Goal: among 8 crystals that contain oxygen, find one with an electronic permittivity of 3.818 within 0.060. Each candidate is calculated in turn with PBE using VASP 6.6.1. Geometries come from an earlier relaxation with PBEsol.

Each candidate's minimum direct gap, known from earlier calculations, is shown in the table.

| candidate | structure | minimum direct gap (eV) |
|---|---|---|
| ZnCdSn2O6 | R3 | 1.44 |
| SiGe2SnO8 | P1 | 3.43 |
| Li2HgGeO4 | C222_1 | 1.62 |
| AlGa2InO6 | R3 | 2.81 |
| NaLi7O4 | Cm | 4.40 |
| BaTaSbO6 | P312 | 2.77 |
| YInO3 | R3c | 2.84 |
| MgGeO3 | C2/m | 2.80 |

Guiding the choice is a trend from earlier results for crystals that contain oxygen: those with a larger minimum direct gap mostly have a lower electronic permittivity.

For ZnCdSn2O6, the first candidate, the electronic permittivity is 4.740. Too high. Turning to a larger minimum direct gap, the next candidate is MgGeO3 (2.80 eV), which gives 3.403. Below target, so the search moves to a smaller minimum direct gap: BaTaSbO6 at 2.77 eV gives 3.788. This crystal is the one sought, matching 3.818. The search ends after three runs.